Using LAMMPS at the Stillinger-Weber level, we search for the share of Se replaced by S that brings the density of CdSe (wurtzite) to 4.973 g/cm³ within 0.050 g/cm³. We considered exclusively the values 0, 16.7, 50, 83.3 and 100 %.

A first calculation at 100 % returns 4.831 g/cm³.

With the first run at an extreme setting falling short of the target, the search continues only toward the remaining side. At 83.3 %, the value is 5.000 g/cm³.

This lies within the tolerance of the target, so the search ends after two runs.